Finding the pressure that gives AgW3 (P2/m) a chosen lattice parameter a

In this search, the setting that changes is the pressure, and the goal is a lattice parameter a of 2.7267 Å for AgW3 (P2/m), within 0.0010 Å. All runs use EAM in LAMMPS 22 Jul 2025. It helps to keep in mind that the calculations cover just 0, 2.5, 5 and 7.5 GPa, and nothing beyond these settings.

The first run, at 2.5 GPa, gives 2.7452 Å.
The value so far is too high. Since pressure usually shortens the lattice parameters, the next setting to try is 5 GPa, on the side this points to. It gives 2.7360 Å.
Following a straight line through the latest two runs leads to roughly 7.5 GPa. At 7.5 GPa, the closest setting, the value is 2.7269 Å.
This result is within the tolerance, which brings the search to an end.